## Density of states near the Fermi level among crystals of space group P4/mbm

Among 17 crystals of space group P4/mbm, find one with a density of states near the Fermi level of 0.46 states/eV per atom to within 0.03 states/eV per atom. Each candidate needs its own r2SCAN calculation in the unnamed code.

Below is the mean nearest-neighbour distance for each candidate. These values come from earlier calculations.

```
candidate  mean nearest-neighbour distance (Å)
Th3Pb2                                  3.2428
TiTa2Si2                                2.5040
Zr2TaGe2                                2.6570
Hf3Ga2                                  2.6820
Nb3B2                                   2.2288
Zr2NbSi2                                2.5944
Ca3Hg2                                  3.2352
Ti2PdSi2                                2.4499
Ti2RuSi2                                2.4533
La2Ni2Sn                                2.7831
Ti2WSi2                                 2.4665
Th3Si2                                  2.8742
Ti2MoGe2                                2.5363
Ti2TaSi2                                2.5015
LiHg2Si2                                2.5720
LiRh2Si2                                2.4931
Zr2WSi2                                 2.5624
```

For crystals of space group P4/mbm, earlier results link mean nearest-neighbour distance and density of states near the Fermi level. Where the mean nearest-neighbour distance is larger, the density of states near the Fermi level is mostly higher too. That steers the search.

Start with Ti2RuSi2. The calculated density of states near the Fermi level is 0.55 states/eV per atom. This is above the target. Next comes Ti2PdSi2, whose mean nearest-neighbour distance is smaller: 2.4499 Å. It gives 0.48 states/eV per atom. This crystal meets the target of 0.46 states/eV per atom. The search is complete.